Matching a target mean nearest-neighbour distance across crystals that contain tungsten

This search asks which of 10 crystals that contain tungsten has a mean nearest-neighbour distance of 2.2149 Å, within 0.0300 Å. We calculate the mean nearest-neighbour distance with r2SCAN in VASP 6.6.1, one candidate at a time. The table below lists the mean atomic mass of each candidate, which is already known.

| candidate | structure | mean atomic mass (u) |
|---|---|---|
| VWO5 | Pmn2_1 | 45 |
| Hf3Ti2WN6 | C2/m | 75 |
| Hf2WMoO10 | Pm | 57 |
| TiWCN | P2/m | 64 |
| NbW2Si5Ge | Cm | 75 |
| TiW | Cmm2 | 116 |
| TiTa4WC6 | C2/m | 86 |
| Sc3Ga3WO12 | R3 | 38 |
| AlWS4 | Cmmm | 57 |
| TaNbWSi6 | I4mm | 70 |

The search draws on a trend from earlier results: crystals that contain tungsten with a higher mean atomic mass mostly have a larger mean nearest-neighbour distance. Hf3Ti2WN6 comes first and gives a mean nearest-neighbour distance of 2.1709 Å. That is too low, so the next candidate has a higher mean atomic mass: TiTa4WC6, at 86 u. It gives 2.2005 Å. That matches the target of 2.2149 Å within the tolerance, and the search ends after two runs.